Target for this search: a refractive index at 589 nm of 5.71 for WSi2 (P6_222), within 0.02, set by choosing the strain along [0001] under uniaxial stress. The runs are done with r2SCAN in VASP. The available settings are -1, 0, +1 and +2 %, and runs at settings in between are not possible.

The first run, at 0 %, gives 5.85. The result lies above the target. To find out which way to move, a second run is made at +2 %, giving 6.11.

The linear estimate through the last two points is about −1.1 %. At −1 %, the nearest setting available, the result is 5.71. That is close enough to 5.71, and the search stops after three runs.